# Search over biaxial strain in the (100) plane for a target density in W5Mo (C2/m)

The task was to find the biaxial strain in the (100) plane at which the density of W5Mo (C2/m) reached 16.69 g/cm³, within 0.04 g/cm³. This was determined with PET-OMat-S calculations in UPET. Runs were possible only at 0, +1.2, +2.4 and +3.6 %.

The search started at 0 %, which gave 17.44 g/cm³.

The last result was too high. The next setting, +2.4 %, was chosen on the side indicated by the fact that stretching a crystal usually lowers its density. It gave 16.93 g/cm³.

A straight-line estimate through the last two results gave roughly +3.5 %. Rounded to the nearest available setting, +3.6 %, this yielded 16.69 g/cm³.

This satisfied the target value, 16.69 g/cm³, within the tolerance. The search was stopped after three runs.